Target: a surface energy of 0.98 J/m², within 0.03 J/m², among 11 films that contain tin. Candidates are calculated sequentially with PBEsol in VASP.

Each candidate's mean nearest-neighbour distance has already been calculated. The values are summarised in the table below.

```
candidate	crystal structure	film	mean nearest-neighbour distance (Å)
SnO2(100)	Pbcn	4.7 Å	1.98
CoSn2(101)	I4/mcm	4.1 Å	2.60
BaSn(100)	Cmcm	10.7 Å	3.22
FeSn2(101)	I4/mcm	10.2 Å	2.59
Sr2HfSnO6(100)	I4/m	8.5 Å	2.10
PdSn(001)	Pnma	9.4 Å	2.66
Si2GeSn(010)	Cm	7.7 Å	2.50
CdAuSn2(10-10)	P-3m1	7.8 Å	2.78
SrCaSn(010)	Pnma	7.7 Å	3.16
Mg2Sn(110)	antifluorite	11.9 Å	2.89
GeSnO4(010)	Cmmm	16.4 Å	1.93
```

For films that contain tin, earlier calculations indicate that a lower surface energy mostly accompanies a larger mean nearest-neighbour distance. The candidates are ranked accordingly.

The calculation for GeSnO4(010), the first candidate, yields a surface energy of 1.16 J/m². The result lies above the target. We therefore move to a larger mean nearest-neighbour distance and try Sr2HfSnO6(100) (2.10 Å), which gives 1.31 J/m². This goes against expectation: Sr2HfSnO6(100) brings the value further from the target, so factors other than the mean nearest-neighbour distance play a part. The search proceeds. Since the value is too high, CoSn2(101) is tried next because of its larger mean nearest-neighbour distance of 2.60 Å. Its result is 1.00 J/m². With this result inside the tolerance, the crystal sought has been found.